We have 9 films that contain indium and want one whose electron affinity is 3.612 eV, give or take 0.050 eV. The electron affinity is calculated with VASP 6.6.1 at the HSEsol level, one crystal at a time. Note for beginners: the structures were not relaxed with the same method. That step was done beforehand with PBE. Here is the band gap of each candidate, as found in earlier calculations.

| candidate | crystal structure | film | band gap (eV) |
|---|---|---|---|
| YScInN3(010) | – | 7 Å, Y at the surface | 2.244 |
| Ga4InAs5(100) | Imm2 | 6.2 Å | 0.925 |
| In2O3(10-11) | R-3c | 9.2 Å | 2.149 |
| Al3InSb2P2(010) | Cm | 6.3 Å | 0.907 |
| InN(11-20) | wurtzite | 5.4 Å | 1.170 |
| GaIn2As3(11-20) | P3m1 | 10.7 Å | 1.233 |
| GaIn2SbAs2(11-20) | P3m1 | 4.4 Å | 1.896 |
| ScInN2(11-20) | R-3m | 6.6 Å | 1.254 |
| LaInCu2O4(11-20) | – | 8 Å, In at the surface | 2.707 |

Among films that contain indium, a larger band gap has mostly gone with a smaller electron affinity in earlier results, and this helps us decide what to try next.

First, InN(11-20): the calculation gives 4.784 eV.

Since the value is too high, we look for a larger band gap. GaIn2SbAs2(11-20) has 1.896 eV, and its result is 3.591 eV.

That falls within the tolerance, so the search among the crystals is complete.